### Finding the biaxial strain in the (0001) plane that gives NbSi2 (P6_422) the wanted density

I looked for the biaxial strain in the (0001) plane at which NbSi2 (P6_422) has a density of 5.665 g/cm³, allowing 0.020 g/cm³ either way, using MACE-MPA-0 in MACE 0.3.16. The calculations can only be carried out at -3.6, -2.4, -1.2 and 0 %, so the answer is limited to these settings.

At 0 %, the first calculation gave 5.621 g/cm³. With the result too low, I relied on the fact that stretching a crystal usually lowers its density. That points towards -1.2 %, which gave 5.714 g/cm³. The target of 5.665 g/cm³ falls between the results for the neighbouring settings -1.2 % and 0 %. Since neither result is within the tolerance, no setting qualifies. The best available is 0 %, with 5.621 g/cm³, and a linear estimate between the two results gives about -0.6 %.